For GaAs (wurtzite), the mean nearest-neighbour distance should reach 2.438 Å, within 0.001 Å. The task is to find the strain along [11-20] under uniaxial stress at which this happens. Each run is an r2SCAN calculation in GPAW. The calculations can only be done at -2.25, -1.5, -0.75 and 0 %.

The first run, at 0 %, gives 2.456 Å. So far the result is too high. Since stretching a crystal usually moves its atoms apart, the next setting should be -0.75 %. The run with -0.75 % gives 2.450 Å. I drew a straight line through the last two results. It meets the target at about -2.25 %. The nearest setting is -2.25 %, which gives 2.438 Å. The result matches 2.438 Å within the tolerance. So the search stops after three runs.